Selection by minimum optical phonon frequency within crystals of four elements

Among 14 crystals of four elements, a crystal is sought whose minimum optical phonon frequency lies within 5.00 cm⁻¹ of 64.31 cm⁻¹. The minimum optical phonon frequency is obtained candidate by candidate from r2SCAN calculations in the unnamed code.

For each candidate, the volume per atom has been determined in earlier calculations. These values are as follows.

| candidate | structure | volume per atom (Å³) |
|---|---|---|
| LaBi2ClO4 | P4/mmm | 17.89 |
| HfTiGe2O8 | I-4 | 9.89 |
| Ba2TaGaO6 | P4/mmm | 13.27 |
| LiZnPS4 | I-4 | 21.35 |
| BeCd5Te4Se2 | P3m1 | 30.96 |
| ScAl2GaN4 | Pm | 11.60 |
| Hg4Te2SeS | P3m1 | 31.57 |
| MgZnCd2Te4 | Amm2 | 33.13 |
| CuCSN | R3m | 16.96 |
| Sr2ZrNbO6 | P4/mmm | 13.72 |
| AlGaCdSe4 | I-4 | 26.05 |
| Al3NiPtIr | P4mm | 13.20 |
| YSc3InN5 | I4mm | 12.37 |
| Al2GaInSb4 | P3m1 | 30.68 |

Within crystals of four elements, earlier results suggest that the minimum optical phonon frequency is mostly lower where the volume per atom is larger. The candidates are chosen with this in mind.

The first candidate is MgZnCd2Te4, whose minimum optical phonon frequency comes out as 30.90 cm⁻¹. Since the value falls short of the target, the next candidate was chosen with a smaller volume per atom. This is AlGaCdSe4, at 26.05 Å³, and the result was 64.78 cm⁻¹. As this agrees with the target of 64.31 cm⁻¹, the crystal in question is the one sought, found after two runs.